The task is to find the biaxial strain in the (100) plane at which the volume per atom of PdPtSi2 (P2_1/m) reaches 15.367 Å³, within 0.020 Å³. This is answered by calculations with optB88-vdW in CP2K. Only the settings -3, -2, -1 and 0 % are available for the runs.

A first run is made at −2 %. It gives 15.216 Å³. It is known that stretching a crystal usually gives it more volume. As the value so far is too low, the next setting lies on the side this indicates, and the run at −1 % gives 15.355 Å³. The target is thus met within the tolerance, and the search concludes after two runs.